# Finding the biaxial strain in the (001) plane that gives Sc2InN3 (C2/m) a chosen minimum direct gap

At what biaxial strain in the (001) plane does the minimum direct gap of Sc2InN3 (C2/m) reach 1.16 eV, within 0.01 eV? We answer this with calculations using PBE in SIESTA. Before these calculations, the structures were relaxed with a different method, LDA. Only the following settings are available for runs: -0.8, 0, +0.8 and +1.6 %.

We begin at 0 % and obtain 1.07 eV. The first value lies below the target. To learn which way to move, we add a run at -0.8 %, giving 1.02 eV. If the value changes linearly, the target lies at about +1.44 %. So we take +1.6 %, the nearest setting, and find 1.16 eV. Since this is within the tolerance, the search is finished after three runs.